At which biaxial strain in the (11-20) plane does the volume per atom of Ga2In3As5 (R3m) reach 27.94 Å³, within 0.04 Å³? PET-OMat-S calculations in UPET 0.3.1 answer this. No setting other than -0.8, 0, +0.8 and +1.6 % can be run.

The search starts at 0 %, which gives 27.36 Å³. So far the result is too low. Because stretching a crystal usually gives it more volume, the search moves to +0.8 %. The result there is 27.66 Å³. A straight line through the last two runs reaches the target at about +1.55 %. The nearest available setting, +1.6 %, gives 27.97 Å³. This is within the tolerance, so the search ends.